Question: which pressure brings the lattice parameter a of HfTi2Si3 (Cmmm) to 3.684 Å, within 0.002 Å? We use r2SCAN calculations in VASP to find out. You can run the calculation at 0, 4, 8 and 12 GPa, but at no other setting.

The first run is at 0 GPa. It gives 3.705 Å. The current value is too high. Because pressure usually shortens the lattice parameters, the next setting is 8 GPa. This run gives 3.669 Å. We draw a straight line through the last two results. It meets the target at about 4.7 GPa. We run at 4 GPa, the closest setting we have, and get 3.685 Å. This is close enough to 3.684 Å. We stop after three runs.